For 9 crystals of three elements, the heat capacity at 300 K is computed candidate by candidate with PET-OMAD-S in UPET 0.3.1 until one reaches 22.7 J/(K·mol of atoms) within 0.2 J/(K·mol of atoms). The candidates and their known mean atomic mass:

| candidate | mean atomic mass (u) |
|---|---|
| Na4I3Br (Pm-3m) | 69.1 |
| Y3MgTl2 (P-3m1) | 116.6 |
| Ga4P3N (P-43m) | 48.2 |
| SrCaTe2 (P4/mmm) | 95.7 |
| ZnCdTe2 (P-4m2) | 108.2 |
| TlBiS2 (R-3m) | 119.4 |
| BaCd2Sb2 (P-3m1) | 121.1 |
| NaLi3S2 (Pn-3m) | 18.0 |
| HfV2B6 (R-3m) | 38.4 |

Among crystals of three elements, previous calculations indicate that those with a higher mean atomic mass mostly have a higher heat capacity at 300 K, which is used to select the next candidate.

1. The first candidate, Na4I3Br, gives a heat capacity at 300 K of 26.7 J/(K·mol of atoms).
2. The next candidate, NaLi3S2, has a lower mean atomic mass of 18.0 u, chosen because the last result was too high. Its result is 22.7 J/(K·mol of atoms).

This is the crystal that was sought, and the search ends.